At which pressure the band gap of ZrHf2O6 (P-3m1) comes to 5.68 eV, within 0.01 eV, is settled here by calculations with HSE06@PBE in GPAW. Before these calculations, all structures were relaxed with r2SCAN. Within this work, runs are possible at 0, 5, 10 and 15 GPa and at no other settings.

With 0 GPa as the first setting, the result is 5.53 eV.

Because the opening run already used the outermost setting and came out too low, the search could move in one direction only. The next run used 5 GPa, with the result 5.58 eV.

A straight line through the last two runs reaches the target at about 15.0 GPa. The nearest available setting is 15 GPa, and it gives 5.68 eV.

Reaching 5.68 eV at 15 GPa, the run meets the target of 5.68 eV. The search took three runs.